Target change in volume per atom of YIn3 (Cu3Au type): determination of the pressure

The pressure is sought at which YIn3 (Cu3Au type) has a change in volume per atom of -8.71 % within 0.40 %. Each run is an r2SCAN calculation in the unnamed plane-wave code. The choice of setting is restricted to 2, 4, 6 and 8 GPa.

The first run, at 8 GPa, gives -9.80 %. The first run used an extreme setting and gave a value that is too low, which leaves settings on one side only. The next is 6 GPa, giving -7.79 %. The search ends without a match. Settings 6 GPa and 8 GPa are neighbours whose results bracket -8.71 %, yet both fall outside the tolerance. Closest is 6 GPa, at -7.79 %, and a straight line between the two results meets the target near 6.9 GPa.